At which strain along [001] under uniaxial stress does the electronic permittivity of PbTiO3 (P4mm) come to 6.111, within 0.006? We answer this with PBE calculations in VASP 6.6.1. Calculations are available only at -0.8, 0, +0.8 and +1.6 %.

At 0 %, the first calculation yields 6.149. The result lies above the target. To establish the direction, a second run at +1.6 % is needed, and it gives 6.069. The linear estimate from the last two runs places the target near +0.76 %. We run at +0.8 %, the closest available setting, and obtain 6.108. This result lies within the tolerance, which ends the search after three runs.